Calculations with WC in SIESTA 5.4.2 were used to find the biaxial strain in the (10-10) plane giving AlGaCu2O4 (P-3m1) a band gap of 1.399 eV, within 0.010 eV. Relaxation of the structures had been done with PBE, ahead of the calculations listed here. The set of settings was fixed in advance at -2.4, -1.6, -0.8 and 0 %, so runs could be made at these values only.

The first run, at 0 %, gave 1.199 eV. With the first run already at the end of the available settings and its result too low, only one side was left to search. The run at -0.8 % followed and gave 1.267 eV.

A straight line through the last two runs reached the target at about -2.35 %. The nearest setting available, -2.4 %, gave 1.401 eV. That met the target of 1.399 eV within the tolerance, so the search stopped.